A screen of crystals of space group Pm for a chosen effective electron mass

Among 11 crystals of space group Pm, we look for an effective electron mass of 0.457 mₑ, give or take 0.010 mₑ. The candidates are calculated one after another using WC in GPAW 26.7.0. All calculations start from structures relaxed earlier with PBEsol. Earlier work has given us the band gap for all candidates, shown in the following table.

```
candidate   band gap (eV)
SiGeSn4N8           0.806
ZrGeSn2O8           1.404
Si2GeSn3N8          1.270
Si2Ge3SnN8          2.185
Si4GeSnN8           2.753
Pb2SeSO6            2.817
Zn3CdSeS3           1.468
MgZn2CdO4           0.754
Zn6Te3Se2S          0.918
Si2GeSnO8           2.276
ScZnAlSnN4          0.784
```

In earlier results for crystals of space group Pm, band gap and effective electron mass mostly rise together: a larger band gap tends to mean a larger effective electron mass.

1. We start with Si2Ge3SnN8, whose effective electron mass comes out as 0.309 mₑ.
2. With the result below the target, the next choice is Pb2SeSO6, which has a larger band gap of 2.817 eV. Its result is 0.578 mₑ.
3. Linear estimate from the last two results: a band gap of about 2.533 eV. The nearest remaining candidate is Si4GeSnN8, with 2.753 eV, and it gives 0.455 mₑ.

With this result within the tolerance, we have found our crystal after three runs in total.